Finding a crystal with a given substitution energy among silver-doped crystals

This search covers 9 silver-doped crystals. The target substitution energy is 1.501 eV, with a tolerance of 0.200 eV. One candidate at a time is calculated with SevenNet-0, using SevenNet. Earlier calculations give the distance to the site's neighbours of each candidate. The table lists them.

```
candidate	crystal structure	defect	mean distance to neighbours (Å)
Mg4ZnO5	R-3m	Ag-doped, cell of 40 atoms	2.29
TiSiO4	Cmmm	Ag-doped, cell of 24 atoms	2.13
MgPt5P	P4/mmm	Ag-doped, cell of 28 atoms	2.86
PtIrSi2	P2_1/m	Ag-doped, cell of 32 atoms	2.78
BaCd11	I4_1/amd	Ag-doped, cell of 24 atoms	3.24
PdTe	NiAs type	Ag-doped, cell of 32 atoms	2.98
LiGa2Ru	Heusler	Ag-doped, cell of 32 atoms	2.70
PdPb2	I4/mcm	Ag-doped, cell of 24 atoms	3.06
Ca2ZnP2	I4/mmm	Ag-doped, cell of 25 atoms	2.79
```

Earlier results for silver-doped crystals show a pattern. Those with a larger distance to the site's neighbours mostly have a lower substitution energy. This guides our choice among them.

The first crystal tried is Ag-doped Ca2ZnP2. The result is 3.132 eV.

This is above the target. A larger distance to the site's neighbours should help. Ag-doped PdTe has a distance to the site's neighbours of 2.98 Å, and its result is 0.734 eV.

Drawing a straight line through the two latest results gives a distance to the site's neighbours of about 2.92 Å. The nearest candidate left is Ag-doped MgPt5P, with a distance to the site's neighbours of 2.86 Å. Its result is 2.688 eV.

This search did not find a suitable crystal. For the target of 1.501 eV, the wanted distance to the site's neighbours should lie between 2.86 Å and 2.98 Å. This range follows from the results so far and from the rule used in the search. No candidate still to be tried falls in it. The closest result in three runs was 0.734 eV, found for Ag-doped PdTe.